Locating the pressure that yields the required maximum zone-centre phonon frequency without LO shift in AlGaPN (R3m)

This entry records a search for the pressure that brings the maximum zone-centre phonon frequency without LO shift of AlGaPN (R3m) to 579.2 cm⁻¹, with a tolerance of 2.0 cm⁻¹. Each run uses PBEsol in the unnamed plane-wave code. Calculations are available only at 0, 2.5, 5 and 10 GPa.

Starting at 5 GPa, the result is 560.7 cm⁻¹. The result falls short of the target, and a second point is needed to see which way to go. At 0 GPa the value is 540.2 cm⁻¹.

A linear estimate from the last two runs puts the target at roughly 9.5 GPa. The closest setting available is 10 GPa, and it gives 579.0 cm⁻¹. This lies within the tolerance, so the search ends here.